For CdTe (zinc blende) we set out to find the share of Te replaced by Se at which its density reaches 5.51 g/cm³, within 0.01 g/cm³, by calculation with r2SCAN in the unnamed plane-wave code. Our runs are restricted to 0, 25, 50, 75 and 100 %, which means any answer must come from among these points.

Our starting point was 75 %, where the calculation gave 5.56 g/cm³. The result lay too high. To learn which way to move, we ran a second calculation at 25 %, giving 5.64 g/cm³. That step was in the wrong direction, and turning to the other side at 100 % gave 5.51 g/cm³. That is close enough to the target of 5.51 g/cm³, and no further runs were needed.

For reference, every run mentioned above is collected in the following table in the order it was carried out.

```
share replaced (%)  density (g/cm³)
75                             5.56
25                             5.64
100                            5.51
```